At which biaxial strain in the (001) plane does the volume per atom of SiSn3C4 (P-43m) come to 15.27 Å³, within 0.01 Å³? Calculations with RPBE, run in SIESTA, are used to answer this. Calculations are possible at -0.5, 0, +0.5 and +1 % and at no other setting.

First, 0 % is tried, giving 15.18 Å³. The value so far is too low. Since stretching a crystal usually gives it more volume, +0.5 % was run next. It gave 15.27 Å³. This is close enough to the target. The search was completed in two runs.